## Choice of strain along [010] under uniaxial stress for a target mean nearest-neighbour distance of RbC8 (Fddd)

Runs with r2SCAN in VASP determine at which strain along [010] under uniaxial stress the mean nearest-neighbour distance of RbC8 (Fddd) comes to 1.626 Å, within 0.001 Å. Runs can be made at -1.2, 0, +1.2 and +2.4 % and at no other settings.

We start at 0 % and obtain 1.621 Å. The current value is too low, and stretching a crystal usually moves its atoms apart. The search therefore moves to +2.4 %, which yields 1.626 Å. The result meets the target of 1.626 Å within tolerance, so the search stops here, after two runs.